## Which of the crystals of space group F-43m that contain tin has the wanted Fermi velocity

Here is how I searched 10 crystals of space group F-43m that contain tin for a Fermi velocity of 3.43 ×10⁵ m/s, within 0.30 ×10⁵ m/s. The runs used LDA in Quantum ESPRESSO 7.5, one candidate at a time. The structures were relaxed with PBEsol before these calculations. The mean atomic mass is already known for every candidate. Here it is:

```json
[
  {"candidate": "NiCuAgSn", "mean atomic mass (u)": 87},
  {"candidate": "CuAgPtSn", "mean atomic mass (u)": 121},
  {"candidate": "NiCuAuSn", "mean atomic mass (u)": 109},
  {"candidate": "MnFeCoSn", "mean atomic mass (u)": 72},
  {"candidate": "CuAgPdSn", "mean atomic mass (u)": 99},
  {"candidate": "CoCuAgSn", "mean atomic mass (u)": 87},
  {"candidate": "CuAgAuSn", "mean atomic mass (u)": 122},
  {"candidate": "CoNiCuSn", "mean atomic mass (u)": 75},
  {"candidate": "NiCuPdSn", "mean atomic mass (u)": 87},
  {"candidate": "InNiCuSn", "mean atomic mass (u)": 89}
]
```

The choice follows a trend seen for crystals of space group F-43m that contain tin: where the mean atomic mass is higher, the Fermi velocity is mostly higher too. The first run was for NiCuPdSn. It gave a Fermi velocity of 7.15 ×10⁵ m/s. The value was too high, so the next candidate needed a lower mean atomic mass. MnFeCoSn has 72 u. Its result was 1.50 ×10⁵ m/s. A straight line through the last two results puts the target at a mean atomic mass of about 77 u. Of those left, CoNiCuSn comes nearest, at 75 u. It gave 3.54 ×10⁵ m/s. This one fits, so I stopped here.